At which biaxial strain in the (0001) plane does the density of ZnCdSe2 (R3m) come to 5.12 g/cm³, within 0.01 g/cm³? I used SevenNet-l3i5 calculations in SevenNet to find out. Calculations are possible at 0, +1.5, +3 and +4.5 % only, and at no other setting.

The first run, at 0 %, gives 5.21 g/cm³. The current value is too high. From physics, stretching a crystal usually lowers its density. The next setting is therefore +1.5 %, and there the value is 5.12 g/cm³. I accepted this value, since it lies within the tolerance, and made no further runs.